## Finding the pressure at which CaSi (Cmcm) reaches a set density

I want the pressure at which CaSi (Cmcm) has a density of 2.573 g/cm³, to within 0.020 g/cm³. The runs are PBEsol calculations in the unnamed plane-wave code. I can only run the calculations at 0, 2, 4, 6 and 8 GPa.

Starting point: 0 GPa, giving 2.459 g/cm³.
The value so far is too low. Since pressure raises the density, I moved to 4 GPa, which gives 2.617 g/cm³.
From a straight line through the last two runs the target should lie at about 2.9 GPa. At 2 GPa, the closest I can use, I get 2.542 g/cm³.
Between 2 GPa and 4 GPa there is no further setting to try. Their results bracket 2.573 g/cm³, but neither falls within the tolerance. I note 2 GPa as the closest, with 2.542 g/cm³, and a linear estimate of about 2.8 GPa for where 2.573 g/cm³ would be reached.